The question here is at which pressure the lattice parameter c of BaSrZr2O6 (R3m) reaches 14.020 Å, to within 0.030 Å. We answer it with PBEsol calculations in the unnamed code. Keep in mind that the search is limited to the settings 0, 5, 10, 15 and 20 GPa, because runs can only be carried out at these.

At 0 GPa, the starting point, the calculation yields 14.446 Å. The result so far is too high. Since pressure usually shortens the lattice parameters, the next setting should lie on the side that corrects this, so we ran 5 GPa, which gave 14.285 Å. A straight line through the last two runs reaches the target at about 13.2 GPa. The nearest available setting is 15 GPa, which gives 14.031 Å. This result meets the target within the tolerance, so we stopped the search at this point.